**Setting the biaxial strain in the (100) plane to reach a chosen band gap in HfTi3O8 (C222)**

We want to find the biaxial strain in the (100) plane at which the band gap of HfTi3O8 (C222) reaches 2.133 eV, within 0.009 eV. We answer this with calculations using PBEsol in GPAW. Only the following settings are possible for the runs: -3, -1.5, 0, +1.5 and +3 %.

We begin with a run at 0 %. It gives 2.263 eV.
The value is too high. With only one run, we do not know which direction helps. We try +1.5 % next and get 2.303 eV.
The direction of the last step was wrong. A run at −1.5 %, on the other side, gives 2.206 eV.
A linear estimate from the last two runs gives about −3.8 %. The closest setting we have is −3 %. The run there gives 2.132 eV.
So the target of 2.133 eV is met within the tolerance. It took four runs.